A formation energy to order: picking from crystals that contain hafnium

One by one, 13 crystals that contain hafnium can be calculated with PBE in VASP. The question is which of them has a formation energy of -3.197 eV/atom, within 0.100 eV/atom.

Each candidate's mean nearest-neighbour distance has been calculated before. The values are as follows.

| candidate | structure | mean nearest-neighbour distance (Å) |
|---|---|---|
| Hf3WSi4 | Pmm2 | 2.6819 |
| Hf5SnN8 | R-3m | 2.1146 |
| Hf6TiC7 | R-3m | 2.2979 |
| HfTa | P4/mmm | 2.9571 |
| Zr3Hf2NbN6 | P3m1 | 2.2590 |
| K2HfCl6 | Fm-3m | 2.7140 |
| BaHf3O6 | P4/mmm | 2.2064 |
| BaCaHf2O6 | Pmm2 | 2.1682 |
| Hf3Nb2N5 | R-3m | 2.2394 |
| Zr3Hf2S10 | C2/m | 2.5671 |
| ZrHf2NbO8 | P-4m2 | 2.0614 |
| ZrHfTi2Si8 | Cm | 2.5380 |
| HfSiGe3SnAs8 | Pm | 2.4778 |

Earlier results for crystals that contain hafnium show that those with a larger mean nearest-neighbour distance mostly have a higher formation energy. This guides the choice of the next candidate.

Calculated first, Zr3Hf2S10 yields a formation energy of -1.266 eV/atom.

That is too high, so the next candidate should have a smaller mean nearest-neighbour distance: Hf5SnN8, at 2.1146 Å. It gives -1.294 eV/atom.

Since the result is too high, the search turns to ZrHf2NbO8, whose mean nearest-neighbour distance is smaller at 2.0614 Å. Its result is -3.188 eV/atom.

The value lies within the tolerance, which makes this crystal the answer to the search.